### Volume per atom and the pressure of Cd (fcc)

This section determines the volume per atom at which the pressure of Cd (fcc) reaches 0.9 GPa, within 0.4 GPa. The question is answered by calculations with BLYP in the unnamed code. Only the settings 21.827, 23.286, 24.345, 25.403, 27.52 and 29.637 Å³ are accessible to calculation.

The starting point is 27.52 Å³, which gives -0.7 GPa.

The result so far is too low. The relation that a smaller volume means a higher pressure determines the side on which the search continues, and the calculation at 25.403 Å³ yields 0.8 GPa.

The result is therefore close enough to the target of 0.9 GPa, and the search ends after two runs.